I want the biaxial strain in the (001) plane at which the minimum direct gap of Ge4TeSeS2 (Pm) reaches 0.27 eV, within 0.01 eV. I calculate it with rev-vdW-DF2 in VASP. I can only run the calculation at -1, 0, +1 and +2 %.

I begin with +2 % and get 0.41 eV. Since the first run sat at an extreme setting and gave too high a value, only one direction is left to search. The next run used +1 %. It gave 0.34 eV. A linear estimate gives about 0.0 %. I take 0 %, the nearest setting, and get 0.27 eV. That meets the target of 0.27 eV, and I end the search.

The runs described above, in the order they were made:

```
strain (%)  minimum direct gap (eV)
2                              0.41
1                              0.34
0                              0.27
```